We sought the strain along [100] under uniaxial stress at which the mean nearest-neighbour distance of TiAl (P4/nmm) reaches 2.804 Å, within 0.002 Å, using r2SCAN calculations in VASP. Runs can be carried out only at -1.5, -1, -0.5 and 0 %, with no intermediate settings.

We began at 0 %, which yields 2.830 Å. So far the value is too high. It is known that stretching a crystal usually moves its atoms apart, and the search therefore continues with -0.5 %, for which we obtain 2.817 Å. From a straight line through the last two points, the target should lie at roughly -1.00 %. The run at -1 %, the nearest setting available, yields 2.803 Å. Since this is within the tolerance, the search is complete after three runs.

All runs described above are summarised below, listed in the sequence in which they were performed.

| strain (%) | mean nearest-neighbour distance (Å) |
|---|---|
| 0 | 2.830 |
| -0.5 | 2.817 |
| -1 | 2.803 |